Finding the biaxial strain in the (100) plane that gives Hg3Bi2S2Cl8 (C2/m) a chosen band gap

In this example, the question is at which biaxial strain in the (100) plane the band gap of Hg3Bi2S2Cl8 (C2/m) reaches 3.385 eV, within 0.004 eV. To answer it, we run calculations with r2SCAN+rVV10 in VASP. As a preparation step, all crystal structures were relaxed with r2SCAN+D3(BJ). You cannot pick any value you like here. Runs are possible at -0.8, 0, +0.8 and +1.6 %, and at no other settings.

At 0 %, the first run comes out at 3.364 eV.

The value is too low. To learn which way to move, we need a second point, so we run at -0.8 % and get 3.383 eV.

Since this lies within the tolerance, no further runs are needed.